The task is to find, among 9 crystals of space group R3m that contain silicon, one whose longitudinal speed of sound is 6.0 km/s within 0.2 km/s. The longitudinal speed of sound comes from SevenNet-l3i5 calculations in SevenNet 0.13.0, run for one candidate at a time.

For each candidate the mean atomic mass is already available, as listed here.

```
candidate   mean atomic mass (u)
NbSi7C8                     24.1
TaVSiC                      68.0
Ti5AlSiC3                   33.0
Pt2Ru2SiGe                 115.5
SiC                         20.0
HfTaSiC                     99.9
Ti2SiN                      34.5
Zr5AlSiC3                   54.7
Co2NiPtSi8                  49.7
```

Among crystals of space group R3m that contain silicon, a higher mean atomic mass has mostly gone with a lower longitudinal speed of sound in earlier results, so the next candidate is chosen accordingly.

Starting with Zr5AlSiC3, the calculated longitudinal speed of sound is 6.7 km/s.

That is too high, so the next pick has a higher mean atomic mass: HfTaSiC, with 99.9 u. It gives 5.0 km/s.

A straight line through the last two results puts the target at a mean atomic mass of about 73.3 u. Of the remaining candidates, TaVSiC comes closest with 68.0 u, and it gives 5.5 km/s.

The closest we got was 5.5 km/s for TaVSiC. Based on the computed values and the rule the search followed, the mean atomic mass we are looking for should lie between 54.7 u and 68.0 u. There is no untried candidate in that range, so the search stops here.